## The Debye temperature of crystals that contain palladium: a search for a target value

The task is to find, among 11 crystals that contain palladium, one whose Debye temperature equals 364 K within 9 K. Calculations with MACE-MPA-0 in MACE 0.3.16 are done one candidate at a time.

The mean nearest-neighbour distance of each candidate is known from earlier calculations. The values are listed below.

```
candidate         mean nearest-neighbour distance (Å)
NiPdSiGe (Pmm2)                                2.4558
PdPt3Te5Se3 (R3)                               2.6670
Rb2Pd3Te4 (Fddd)                               2.9194
Ni6Pd2Si7Ge (Pm)                               2.3248
Fe2PdIr (P4/mmm)                               2.6568
Ni5Pd2 (Immm)                                  2.5069
CoNiPdPt (P2/m)                                2.6452
CoNiPdRuSi8 (Cm)                               2.3411
NiPdIr2Si4 (Pm)                                2.3919
FePd4 (R-3m)                                   2.6830
NiPd3Pt2Si3 (Pm)                               2.3994
```

Earlier results for crystals that contain palladium show a pattern. Those with a larger mean nearest-neighbour distance mostly have a lower Debye temperature. This guides the choice of candidates.

We begin with Ni5Pd2. The result is 407 K. Too high. We move to a larger mean nearest-neighbour distance and select CoNiPdPt, with 2.6452 Å. There the value is 364 K. This is the crystal we were looking for.